Sought is the biaxial strain in the (001) plane at which Al2SbAs (P-4m2) has a strain normal to the plane of 2.0 %, within 0.2 %. Calculations with PBE in VASP 6.6.1 are used. Calculations can be carried out only at -2, -1, +1 and +2 %.

At -1 %, a value of 0.9 % is obtained.

It is known that a crystal that is stretched in a plane usually gets thinner across it. With the current value too low, -2 % was therefore chosen next, and 1.9 % was obtained. The target of 2.0 % is thus met within the tolerance, and the search is concluded after two runs.